**Zn2CdS3 (P3m1): solving for the biaxial strain in the (0001) plane at a wanted strain normal to the plane**

Target: strain normal to the plane of Zn2CdS3 (P3m1) equal to 1.71 % within 0.20 %, varying biaxial strain in the (0001) plane. Method PBE, code VASP. The setting can only take the values -2.4, -1.2, +1.2 and +2.4 %.

At -1.2 % the result is 0.80 %.

Current result: too low. A crystal that is stretched in a plane usually gets thinner across it, so the correction points one way, and -2.4 % is the next run. It gives 1.60 %. That is within the tolerance of the target, so the search stops here after two runs.